**Searching among crystals of three elements for a target Young's modulus**

Which of 9 crystals of three elements has a Young's modulus of 95 GPa, to within 4 GPa? To answer this, the Young's modulus is calculated with PBE in CP2K for one candidate at a time. Previous calculations supply the following values of the volume per atom for the candidates.

```
candidate,volume per atom (Å³)
AgAuPd2 (Heusler),16.7
Hf4ZnPt (C2/m),19.7
RuBiO3 (R3c),12.5
Sc3CdC (Pm-3m),19.0
Na4Br3Cl (Pm-3m),26.5
PdIrSi2 (Pmm2),14.1
GaAlAs2 (P3m1),23.9
Ti3AlGe (Pm-3m),20.5
Y2Te2S (P-6m2),34.2
```

In earlier results for crystals of three elements, the volume per atom and the Young's modulus mostly move in opposite directions, those with a larger volume per atom having a lower Young's modulus. This serves as a guide to the choice.

The first calculation, for RuBiO3, gives a Young's modulus of 147 GPa. Since the value exceeds the target, the next candidate should have a larger volume per atom. The choice falls on Sc3CdC (19.0 Å³), which gives 132 GPa. Being too high, this value points to a crystal with a larger volume per atom. GaAlAs2, with 23.9 Å³, is calculated next and gives 97 GPa. This crystal thus satisfies the criterion, and the search ends here.